Mean nearest-neighbour distance across crystals of two elements: finding a suitable candidate

This search covers 12 crystals of two elements. The goal is a mean nearest-neighbour distance of 2.3502 Å within 0.0500 Å, and candidates are calculated one after another using PBE in CP2K.

Each candidate's mean atomic mass is known beforehand and appears in the table below.

```
candidate            mean atomic mass (u)
Cd7Pb (P4/mmm)                        124
NbP (I4_1md)                           62
Si5C2 (Imma)                           23
Si3Ge (Pmn2_1)                         39
Ti2Ag (I4/mmm)                         68
Ga3W (I4/mmm)                          98
PtPb (NiAs type)                      201
GaRu (CsCl type)                       85
Cd2Bi (cubic Laves)                   145
PtSi (wurtzite)                       112
Al2Ru (CdI2 type)                      52
TiO2 (P4_2/nmc)                        27
```

In earlier results for crystals of two elements, candidates with a higher mean atomic mass mostly showed a larger mean nearest-neighbour distance. That trend guides the selection here.

Starting with Si5C2, we obtain 1.8835 Å. To bring the value up toward the target, we try a higher mean atomic mass. GaRu, at 85 u, gives 2.6273 Å. A straight line through the last two results suggests a mean atomic mass near 62 u. NbP, at 62 u, is the nearest remaining candidate and yields 2.5499 Å. To bring the value down toward the target, we try a lower mean atomic mass. Si3Ge, at 39 u, gives 2.3781 Å. That meets the requirement, and this crystal is the one the search was after. The search took four runs.